At which strain along [001] under uniaxial stress does the volume per atom of MnCu2SnS4 (I-42m) reach 19.640 Å³, within 0.004 Å³? PBEsol calculations in VASP 6.6.1 answer this. Calculations are available only at -1, -0.5, 0, +0.5 and +1 %.

A first calculation at 0 % yields 19.606 Å³.

The current result is too low, and stretching a crystal usually gives it more volume. The search therefore moves to +1 %. This gives 19.648 Å³.

The results at 0 % and +1 % enclose the target, so the search continues at +0.5 %, with 19.627 Å³.

The search ends without a setting that satisfies the tolerance. The results for the neighbours +0.5 % and +1 % lie on either side of 19.640 Å³. The better of the two is +1 %, at 19.648 Å³. Linear interpolation between them suggests a setting of about +0.81 %.